**Mg3Zn3Cd2S8 (Cmm2): density controlled by share of Zn replaced by Be**

The density of Mg3Zn3Cd2S8 (Cmm2) is to be brought to 3.6 g/cm³, within 0.1 g/cm³, by varying the share of Zn replaced by Be. Each run is a PBEsol calculation in VASP. The accessible settings are limited to 0, 33.3, 66.7 and 100 %.

The first run, at 33.3 %, gives 3.4 g/cm³. This is too low, and one run does not show which way to go. A second run at 66.7 % gives 3.3 g/cm³.

The change moved away from the target, so the next run is on the other side, at 0 %. It gives 3.6 g/cm³. The result is close enough to 3.6 g/cm³, and the search is complete after three runs.